Solving for the share of La replaced by Lu at which La2Zr2O7 (Fd-3m) reaches a target band gap

The share of La replaced by Lu is varied for La2Zr2O7 (Fd-3m). The aim is a band gap of 3.5 eV, with a tolerance of 0.1 eV. Quantum ESPRESSO computes each run with PBE. A separate relaxation with PBEsol gave the crystal structures. The search is limited to the settings 0, 25, 50, 75 and 100 %.

At 100 %, the first run yields 2.4 eV. An extreme setting was tried first. The value there is too low. Only one direction is left open. Setting 50 % is run next. It yields 3.1 eV. The linear estimate from the last two runs is about 21 %. We run the nearest setting, 25 %. The result is 3.5 eV. The result is close enough to 3.5 eV. No further run is needed.